I searched for the pressure at which the calculated Fermi velocity of GaRu (CsCl type) equals 4.58 ×10⁵ m/s within 0.01 ×10⁵ m/s. All runs used PBE in CP2K 2026.2. Only a fixed set of settings could be run, namely 0, 1.5, 3, 4.5 and 6 GPa.

The first run, at 3 GPa, gave 4.62 ×10⁵ m/s. The value was too high. Since one run alone does not indicate the direction, a second run followed at 0 GPa, giving 4.54 ×10⁵ m/s. According to a linear estimate, the target lies at about 1.5 GPa. The run at 1.5 GPa, as close to this as the settings allow, gave 4.58 ×10⁵ m/s. I reached the target after three runs: 1.5 GPa gives 4.58 ×10⁵ m/s.